Adjustment of strain along [001] under uniaxial stress to reach a set minimum direct gap for AlGaIn2As4 (P-42m)

This search determined the strain along [001] under uniaxial stress at which the minimum direct gap of AlGaIn2As4 (P-42m) equalled 0.150 eV within 0.005 eV, using PBEsol+D3(BJ) in GPAW. The crystal structures had been relaxed beforehand with r2SCAN. Only the settings -0.8, 0, +0.8 and +1.6 % were open to calculation.

At 0 %, the starting point, the result was 0.221 eV. The result was too high, and by itself it could not show the direction to take. A run at +1.6 % followed and gave 0.153 eV. The result lay within the tolerance around the target of 0.150 eV, so no further run was made.